### Finding the biaxial strain in the (10-10) plane that gives YSc2N3 (P-3m1) a chosen strain normal to the plane

This search looks for the biaxial strain in the (10-10) plane at which the strain normal to the plane of YSc2N3 (P-3m1) equals -0.75 %, to within 0.20 %. All runs are done with CHGNet 0.3.0 in the chgnet package. The available settings are -2, -1, +1 and +2 %, and no others can be run.

Starting at -1 %, the calculation gives 0.84 %. The current result is too high, and a crystal that is stretched in a plane usually gets thinner across it. The search therefore continues with +2 %, which gives -1.68 %. A straight line through the last two runs reaches the target at about +0.9 %. The nearest available setting is +1 %, which gives -0.85 %. This is within the tolerance, and the search ends after three runs.